**Which of the crystals of three elements has the required formation energy?**

Here we search 10 crystals of three elements for a formation energy of -2.585 eV/atom, allowing 0.100 eV/atom either way. Every calculation is a PBE+U run in VASP, made for one candidate before moving on.

The known mean atomic masses of the candidates are these.

```
candidate  structure  mean atomic mass (u)
Na6Fe2O5    P4_2/mnm                 25.36
EuIr2Pb2      P4/nmm                190.16
GdTl4Ni         Cmcm                172.24
Eu3Ga4Si6      P-3m1                 69.48
TaVO4         I4_1md                 49.31
SmGdSe3         Pnma                108.90
Mn3AgF10        Fddd                 33.05
Gd2Sn2O7       Fd-3m                 60.36
Mn2Ag6O7        P2/c                 57.94
Li2VF6      P4_2/mnm                 19.87
```

We are guided by earlier results for crystals of three elements: within this group, a higher mean atomic mass mostly goes with a higher formation energy. Take SmGdSe3 first. Its calculated formation energy is -2.154 eV/atom. To bring the value down, we move to Eu3Ga4Si6, whose mean atomic mass of 69.48 u is lower. Its result is -0.279 eV/atom. The result for Eu3Ga4Si6 moved away from the target, against the rule of thumb, so the mean atomic mass is not all that counts. The search goes on. To bring the value down, we move to Li2VF6, whose mean atomic mass of 19.87 u is lower. Its result is -3.171 eV/atom. The straight line through the last pair of results reaches the target at a mean atomic mass of about 29.92 u. We therefore take Mn3AgF10, whose mean atomic mass is 33.05 u, and find -2.578 eV/atom. This is the crystal we were looking for, so the search ends here.